Among 13 crystals that contain cadmium, the one with a band gap of 0.254 eV, within 0.040 eV, is sought. The band gap is calculated for one candidate at a time with PBE in GPAW 26.7.0. The crystal structures were relaxed beforehand with PBEsol. For all candidates, the mean atomic mass is available beforehand. The values are listed below.

| candidate | structure | mean atomic mass (u) |
|---|---|---|
| In2Cd3Pt3 | Pmm2 | 144.01 |
| MgZn2CdS4 | Pm | 49.46 |
| Cd2TeSe | P3m1 | 107.85 |
| ZnCdO2 | P4/mmm | 52.45 |
| Mg3Cd3TeS5 | P3m1 | 58.17 |
| MgZnCdO3 | P3m1 | 41.68 |
| MgCd3TeSe3 | P3m1 | 90.76 |
| Zn3CdSe4 | Pm | 78.05 |
| HgCdTe2 | R-3m | 142.05 |
| CdSnPbS3 | I4mm | 89.08 |
| Cd2SiO4 | Pbam | 45.27 |
| CdNiTe2 | R-3m | 106.58 |
| Sr4CdHgGe2 | R-3m | 101.09 |

In earlier results for crystals that contain cadmium, the mean atomic mass and the band gap mostly change in opposite directions. This relation, limited to crystals that contain cadmium, served as a guide in the search. The search is started with MgZnCdO3, which gives 0.590 eV. Since the value is too high, the search moves to a higher mean atomic mass. For Mg3Cd3TeS5, with 58.17 u, 0.296 eV is obtained. A crystal with a higher mean atomic mass is required because the result lies above the target. Zn3CdSe4, with a mean atomic mass of 78.05 u, is calculated next and gives 1.075 eV. Contrary to the expected trend, the value for Zn3CdSe4 lies further from the target. This shows that the mean atomic mass is not the only relevant factor, and further candidates are calculated. With the result above the target, Cd2TeSe is selected next for its higher mean atomic mass of 107.85 u. This yields 0.262 eV. This is within the tolerance of the target, 0.254 eV, and this crystal is therefore identified as the one sought. The search ended after four runs.